The search covers 9 crystals that contain aluminium. Target: a band gap of 1.727 eV, tolerance 0.100 eV. Each candidate is calculated separately with revPBE in FLEUR MaX-R8.1. Structural relaxation was done separately, with PBE, prior to these calculations.

Known mean atomic mass for all candidates:

```
candidate	mean atomic mass (u)
AlInFe2Cu2 (P-6m2)	63
ScAlO3 (R-3c)	24
Sr2TaAlO6 (Fm-3m)	48
Al6Co3AgPt2 (P-3m1)	70
Y2AlN3 (Immm)	41
Y2ScAlN4 (P2/m)	38
GaAlP2 (R3m)	40
Sc2AlN3 (Immm)	26
AlInO3 (R3c)	38
```

Guide for crystals that contain aluminium: a higher mean atomic mass mostly means a smaller band gap, according to earlier results. The first candidate is AlInO3, with a band gap of 2.352 eV. Since the value exceeds the target, Y2AlN3 is chosen next for its higher mean atomic mass of 41 u. Result: 0.733 eV. The result is below the target, so the next candidate has a lower mean atomic mass: GaAlP2, at 40 u. It gives 1.684 eV. The target of 1.727 eV is met by this crystal, and the search stops here.